At which thickness of a film with (11-20) faces does the work function of Nb2WCN2 (P3m1) come to 4.246 eV, within 0.009 eV? Calculations with PBE, carried out in CP2K, are used to answer this. A run may be performed at each of the settings 4.4, 5.9, 7.4 and 8.8 Å, but at no other setting.

A first run is made at 8.8 Å. It gives 4.274 eV.

The first run, at the extreme setting, gave a value that was too high, which leaves only one direction open. The run at 7.4 Å comes next and yields 4.251 eV.

This result is acceptable within the tolerance, which ends the search.